Calculations with PET-MAD-S 1.6 in UPET 0.3.1 determine the strain along [11-20] under uniaxial stress at which TaSi3C4 (P3m1) has a mean nearest-neighbour distance of 1.9199 Å, to within 0.0007 Å. Runs are available only at -3, -1.5, 0, +1.5 and +3 %.

The search begins at 0 %, with a result of 1.9241 Å. Current result: too high. Because stretching a crystal usually moves its atoms apart, the search moves to -1.5 %. Result: 1.9198 Å. The target is 1.9199 Å, and this result is within tolerance. The search ends after two runs. Exactly 1.9199 Å corresponds, by interpolation, to about -1.47 %.